# SrMg (CsCl type) and pressure: a step-by-step search for a wanted mean nearest-neighbour distance

Our question is at what pressure the mean nearest-neighbour distance of SrMg (CsCl type) reaches 3.621 Å, allowing a tolerance of 0.009 Å. To answer it, we run calculations with PBE in VASP 6.6.1. Only 0, 1, 2 and 4 GPa are available as settings for the runs, and any answer must be chosen from among them.

At 2 GPa, the starting point of the search, the result is 3.521 Å. Since the result so far is too low and since pressure usually brings the atoms closer together, the sensible next step is 1 GPa. Running it gives 3.568 Å. The last two runs define a straight line that crosses the target at around -0.1 GPa. At 0 GPa, the closest setting to that, the result is 3.624 Å. This is close enough to 3.621 Å to count as a match, so no further runs are needed. In total we made three runs.